We search for the pressure that brings the minimum direct gap of ZnSnO3 (R32) to 1.883 eV. The tolerance is 0.010 eV. All runs use LDA+U in the unnamed plane-wave code. The runs are limited to 0, 2.5, 5 and 7.5 GPa.

We start at 0 GPa. The result is 1.702 eV. The first run sat at the edge of the available settings. Its value came out too low. All remaining candidates lie on one side, and 2.5 GPa is next. It yields 1.774 eV.

That step helped, but not enough. We go on to 5 GPa. There the value is 1.842 eV. By a linear estimate, the target lies at about 6.5 GPa. The next run is at 7.5 GPa, the nearest available setting. It yields 1.906 eV. The target of 1.883 eV lies between the results for 5 GPa and 7.5 GPa. Neither result is within the tolerance. The closer one is 7.5 GPa, with 1.906 eV. A straight line between the two results reaches the target at about 6.6 GPa.

The following table collects every run, in order of execution.

| pressure (GPa) | minimum direct gap (eV) |
|---|---|
| 0 | 1.702 |
| 2.5 | 1.774 |
| 5 | 1.842 |
| 7.5 | 1.906 |